At what biaxial strain in its plane is the film height of MoSeS (single layer) 3.17 Å, to within 0.01 Å? We find out with PBEsol calculations in GPAW. Runs are possible only at -2, -1, 0, +1 and +2 %.

A run at +1 % opens the search with 3.20 Å. The value is too high. To learn which way it moves, we run at -1 % as well and obtain 3.25 Å. The last two runs, joined by a straight line, point to about +2.2 %. The next run, at +2 %, the nearest available setting, gives 3.18 Å. With this result inside the tolerance, the search ends. It takes three runs in all.